### Which of the crystals that contain chlorine has the wanted band gap

The task is to pick from 14 crystals that contain chlorine one whose band gap is 2.23 eV, to within 0.20 eV. I run PBE calculations in SIESTA for one candidate after another.

For each candidate I already know the formation energy from earlier calculations:

| candidate | formation energy (eV/atom) |
|---|---|
| Hg2AsCl (P3m1) | -0.29 |
| ZrTaCl6 (Fm-3m) | -1.45 |
| Li3Cu2Cl5 (C2/m) | -1.38 |
| Ca2PdCl2O2 (I4/mmm) | -2.00 |
| K3BrCl2 (P-6m2) | -2.07 |
| InTl2AuCl6 (P-3m1) | -1.03 |
| SrCl2 (fluorite) | -2.69 |
| Cs2CdPbCl6 (P4/mmm) | -1.70 |
| Cd2PCl (P3m1) | -0.41 |
| Cs2SnPbI5Cl (Pmmm) | -1.30 |
| CsInCl2 (Cmcm) | -1.64 |
| CrBrCl (P4/nmm) | -0.73 |
| Ca2CrCl2O2 (I4/mmm) | -2.39 |
| CsNaCl2 (Cmcm) | -2.18 |

Among crystals that contain chlorine, a higher formation energy has mostly gone with a smaller band gap in earlier results, and this guides my choice.

1. I begin with Cs2SnPbI5Cl and get a band gap of 0.99 eV.
2. The value is too low, so the next candidate is Cs2CdPbCl6, with a lower formation energy of -1.70 eV/atom. It yields 2.05 eV.

That matches the target of 2.23 eV within the tolerance, so I stop here.